Target for this search: an ionisation energy of 6.9 eV, within 0.1 eV, among 10 films that contain calcium. Candidates are calculated in turn with LDA in SIESTA 5.4.2.

Each candidate's mean nearest-neighbour distance, taken from earlier calculations, appears in the following table.

| candidate | crystal structure | film | mean nearest-neighbour distance (Å) |
|---|---|---|---|
| Ba2Ca3Cl10(001) | – | 10 Å, Ba at the surface | 2.7088 |
| Ca3Mg2Cl10(001) | – | 10 Å, Mg at the surface | 2.4910 |
| CaSO4(001) | Cmcm | 3.5 Å | 1.6430 |
| Ca4SbPO(100) | I4mm | 9.1 Å | 2.4945 |
| CaCl2(001) | – | 10 Å, Ca at the surface | 2.6321 |
| CaMgS2(10-10) | R-3m | 4.5 Å | 2.5599 |
| CaPbTeS(11-20) | – | 9 Å, S at the surface | 2.8280 |
| Ca2SnO4(010) | Pbam | 9.7 Å | 2.1208 |
| Sr2Ca3Cl10(001) | – | 10 Å, Sr at the surface | 2.6929 |
| CaZn2Sb2(11-20) | P-3m1 | 6.6 Å | 2.7221 |

Guiding the choice is a rule from earlier results for films that contain calcium: as mean nearest-neighbour distance rises, ionisation energy mostly falls.

The first candidate is Ca4SbPO(100), with an ionisation energy of 2.4 eV. Too low. Next is CaSO4(001), whose mean nearest-neighbour distance of 1.6430 Å is smaller, with a result of 6.9 eV. The search is complete after two runs, since this crystal meets the target.